Finding the biaxial strain in the (001) plane at which AlGa2As2P (I-4m2) has a desired volume per atom

The aim was to find the biaxial strain in the (001) plane at which AlGa2As2P (I-4m2) attained a volume per atom of 23.09 Å³ within 0.03 Å³. Calculations were performed with GFN1-xTB in tblite 0.8.0. Only the settings 0, +1, +2 and +3 % were available for the calculations.

At 0 %, the initial run resulted in 22.67 Å³. The next step followed from the fact that stretching a crystal usually gives it more volume. Given that the value so far was too low, +2 % was evaluated and produced 23.10 Å³. The target of 23.09 Å³ was thus met within the tolerance, and no further runs were made.